Target isotopically pure lattice thermal conductivity at 300 K 88 W/(m K), tolerance 3 W/(m K), among 9 crystals of space group I-4m2. Calculations one candidate at a time, PET-MAD-S 1.6 in UPET. Known in advance for all candidates: the mean atomic mass.

\begin{tabular}{lr}
\hline
candidate & mean atomic mass (u) \\
\hline
Ga3SbP2 & 65.5 \\
MgZn4Te5 & 92.4 \\
Ga2BAs3 & 62.5 \\
Si2Ge & 42.9 \\
Al3Ga2Sb5 & 82.9 \\
Zn3Cd2SeS4 & 62.8 \\
Al3Ga2As5 & 59.5 \\
GaIn2AsP2 & 72.7 \\
AlB2N3 & 15.1 \\
\hline
\end{tabular}

Guide for the search: in crystals of space group I-4m2, earlier results pair a higher mean atomic mass mostly with a lower isotopically pure lattice thermal conductivity at 300 K.

For Ga2BAs3, calculated first, the result is 37 W/(m K). Being below the target, this result points to a crystal with a lower mean atomic mass. Si2Ge, whose mean atomic mass is 42.9 u, gives 88 W/(m K). With 88 W/(m K), Si2Ge meets the target. Runs made: two runs.